We seek a crystal among 10 crystals of space group Cc with a minimum direct gap of 1.9 eV, within 0.1 eV. The minimum direct gap is computed for one candidate at a time. The calculations use PBE in Quantum ESPRESSO.

Earlier calculations give the mean nearest-neighbour distance of each candidate. The table lists these values.

| candidate | mean nearest-neighbour distance (Å) |
|---|---|
| HfGeN2O | 1.843 |
| NaHgAsS3 | 2.409 |
| Si3Ge3N8 | 1.772 |
| In2S3 | 2.466 |
| NbAsO5 | 1.813 |
| Ga2S3 | 2.273 |
| NbBiO5 | 1.969 |
| TiRuO3 | 1.977 |
| Hg4GeS6 | 2.411 |
| AlGaO3 | 1.806 |

Among crystals of space group Cc, a larger mean nearest-neighbour distance mostly goes with a smaller minimum direct gap. Earlier results show this. We use it to pick the next candidate.

1. The first candidate is AlGaO3. Its minimum direct gap comes out as 3.2 eV.
2. The value is too high. We choose Ga2S3, whose mean nearest-neighbour distance is larger, at 2.273 Å. It returns 1.7 eV.
3. Too low. The next candidate needs a smaller mean nearest-neighbour distance. We take TiRuO3, at 1.977 Å. The result is 0.9 eV.
4. This result of TiRuO3 runs against the guide. So the mean nearest-neighbour distance is not the only thing that counts. We go on with the search. To raise the result, a candidate with a smaller mean nearest-neighbour distance was selected, namely NbAsO5 (1.813 Å). It gave 2.0 eV.

The result meets 1.9 eV. So this crystal is the answer.